To find the biaxial strain in the (001) plane at which Ce2CdPt2Pb (Cm) has a density of 10.644 g/cm³ (within 0.030 g/cm³), I did a series of PBE runs with VASP. The calculations can only be run at 0, +1.5, +3 and +4.5 %.

I started at 0 %, which gave 11.068 g/cm³. So far the value had come out too high. As stretching a crystal usually lowers its density, the sensible next step was +1.5 %, and that run gave 10.858 g/cm³. Fitting a straight line to the last two runs points to about +3.0 %. The run at +3 %, as close to that as the settings allow, gave 10.650 g/cm³. That falls within the tolerance, so no further runs were needed.